### Tuning the mean nearest-neighbour distance of WSi2 (I4/mmm) through the shear strain between [110] and [001]

The aim of this part of the work was to locate the shear strain between [110] and [001] for which the mean nearest-neighbour distance of WSi2 (I4/mmm) equals 2.571 Å within a tolerance of 0.001 Å. The calculations were carried out with HSE06 in the unnamed plane-wave code. Since runs are possible only at 0, +1.5, +3 and +4.5 %, the answer is restricted to these values.

We began at +1.5 %, where the calculation yields 2.576 Å. The result lies above the target. Because one run alone does not indicate the direction of change, we carried out a second calculation at +3 %, which yields 2.571 Å. This value lies within the tolerance, so the search was complete after two runs.